### Finding the biaxial strain in the (001) plane that gives Al3SbAs2 (Cm) a set volume per atom

VASP 6.6.1 calculations with r2SCAN guide the search. The target is a volume per atom of 25.55 Å³ for Al3SbAs2 (Cm), within 0.05 Å³. We vary the biaxial strain in the (001) plane. The runs exist for 0, +1, +2 and +3 %, and for no other settings.

We begin with 0 %. This gives 24.94 Å³. Our current result is too low. Because stretching a crystal usually gives it more volume, we choose +2 % next. That run gives 25.55 Å³. We are within the tolerance now, and the search stops after two runs.